Target mean nearest-neighbour distance for YScTi2O6 (P3m1): a search over pressure

I search for the pressure that brings the mean nearest-neighbour distance of YScTi2O6 (P3m1) to 2.104 Å ± 0.001 Å, calculating with PBE in VASP 6.6.1. The settings I can compute are limited to 0, 1.5, 3, 4.5 and 6 GPa.

Run one, at 0 GPa: 2.110 Å. So far the result is too high. Because pressure usually brings the atoms closer together, the next run used 1.5 GPa. It gives 2.107 Å.

The linear estimate from the last two runs is about 3.0 GPa. I run the closest setting, 3 GPa, and get 2.104 Å. The value is close enough to 2.104 Å, so I end the search after three runs.